This search concerns 10 films that contain tellurium, of which one with an electron affinity within 0.040 eV of 4.124 eV is to be found. Each candidate is evaluated separately in VASP with r2SCAN.

For each candidate, the band gap has been obtained in earlier calculations. These values are listed here.

```
candidate	crystal structure	film	band gap (eV)
GaHgSbTe(11-20)	R3m	6.6 Å	0.5
ZnTe(110)	zinc blende	8.7 Å	2.3
ZnCd4Te5(11-20)	R3m	9.1 Å	1.9
Zn4HgTe5(11-20)	R3m	8.7 Å	1.8
Mg2Zn2CdTe5(010)	Imm2	6.7 Å	2.2
ZnCd2Te3(100)	Imm2	6.7 Å	2.0
GeSnSb2Te5(010)	Cm	6.2 Å	1.0
GeSn4Te4Se(11-20)	R3m	6.5 Å	0.7
Rb2TeCl6(111)	Fm-3m	6.1 Å	3.0
MgTe(110)	zinc blende	9.2 Å	3.2
```

Among films that contain tellurium, a larger band gap has mostly been found together with a smaller electron affinity in earlier results, and the search is guided accordingly.

ZnCd4Te5(11-20) was calculated first and yielded 3.650 eV.

To bring the value up, the next pick had a smaller band gap. It was GeSnSb2Te5(010), whose band gap was 1.0 eV, and the result was 3.682 eV.

As the last result is too low, GaHgSbTe(11-20), with a smaller band gap (0.5 eV), was calculated next and gave 4.557 eV.

A straight line through the last two results put the target at a band gap of about 0.7 eV. Of the remaining candidates, GeSn4Te4Se(11-20) came nearest (0.7 eV) and gave 4.137 eV.

The value falls within the tolerance, so the search was stopped at this crystal.